The aim was to find the biaxial strain in the (001) plane at which the band gap of SnSiO4 (Cmmm) reached 1.833 eV, within 0.020 eV. Each run was a PBEsol calculation in VASP. The calculations could be set up only at the following settings: -0.75, 0, +0.75 and +1.5 %.

The first calculation was done at 0 % and gave 2.071 eV.

The value was above the target. With only one run the direction was unknown, so a second run followed at +1.5 %, giving 1.839 eV.

Since this lay within the tolerance, the search was complete.